This section identifies which of 11 crystals of space group R-3m has a bulk modulus of 32.8 GPa, within 6.0 GPa. The bulk modulus is calculated for one candidate at a time with MACE-MPA-0 in MACE 0.3.16.

The table below lists the mean nearest-neighbour distance of each candidate, taken from earlier calculations.

```
candidate,mean nearest-neighbour distance (Å)
Ni3RuSi8,2.3608
CdPbTe2,3.1282
MgSiAs2,2.6022
Cu4Pt,2.5673
Sn8Sb4BrCl3,3.0982
Cd2SeS,2.7955
NaPd2O3,2.1178
Hf2Ta3N5,2.2221
LiAg7O4,2.0325
Ta2Al3Ni,2.5883
Al4Ga3Tl,2.9780
```

For crystals of space group R-3m, previous results show a lower bulk modulus in most cases where the mean nearest-neighbour distance is larger. This relation directs the search.

1. Calculated first, Cd2SeS has a bulk modulus of 63.6 GPa.
2. A result above the target calls for a crystal with a larger mean nearest-neighbour distance. The next candidate, Al4Ga3Tl (2.9780 Å), gives 47.6 GPa.
3. As the result exceeds the target, the next candidate has a larger mean nearest-neighbour distance. This is Sn8Sb4BrCl3, at 3.0982 Å, which gives 31.4 GPa.

This crystal thus meets the target of 32.8 GPa within the tolerance and ends the search after three runs.